The target is a volume per atom of 15.63 Å³ (within 0.02 Å³) for SrCaO2 (R-3m). Calculations with r2SCAN in the unnamed code locate the required strain along [0001] under uniaxial stress. Within this study, simulations are restricted to -2.4, -1.2, 0, +1.2 and +2.4 %.

A first calculation at 0 % returns 15.43 Å³.

Because stretching a crystal usually gives it more volume, a result that is too low points to +1.2 % as the next setting. This run gives 15.53 Å³.

The linear estimate from the last two runs is about +2.4 %. At +2.4 %, nearest to it, the result is 15.63 Å³.

Since this matches the target of 15.63 Å³ within the tolerance, no further runs are needed.